Target: density of HfO2 (P4_2/nmc) equal to 4.474 g/cm³, tolerance 0.300 g/cm³. Variable: share of Hf replaced by Ti. Method: PBE. Program: Quantum ESPRESSO 7.5. Runs are available only at the following settings: 0, 25, 50, 75 and 100 %.

The initial calculation at 0 % yields 10.277 g/cm³. The initial run, at the outermost available setting, gave a value that is too high. One side of the range is left. 50 % is tried next and yields 7.390 g/cm³. Direction correct, step insufficient. Next run at 100 %: 4.325 g/cm³. The result agrees with the target of 4.474 g/cm³ within the tolerance. The search is complete after three runs.

Each run described above appears below, ordered by time of execution.

| share replaced (%) | density (g/cm³) |
|---|---|
| 0 | 10.277 |
| 50 | 7.390 |
| 100 | 4.325 |